### Finding the biaxial strain in the (001) plane at which Pd3Sn (Cu3Au type) reaches a target volume per atom

For Pd3Sn (Cu3Au type), we look for the biaxial strain in the (001) plane that gives a volume per atom of 15.361 Å³ within 0.020 Å³. Each run is a calculation with TM in VASP 6.6.1. The setup permits calculations at -3, -2, -1 and 0 %, and no other values can be chosen.

We begin at 0 % and obtain 15.791 Å³. Because the current value is too high and stretching a crystal usually gives it more volume, the setting is moved accordingly. The run at -2 % gives 15.505 Å³. A linear estimate from the last two runs places the target near -3.0 %. We therefore run at -3 %, the closest setting available, and obtain 15.354 Å³. Since this is within the tolerance, the search is complete.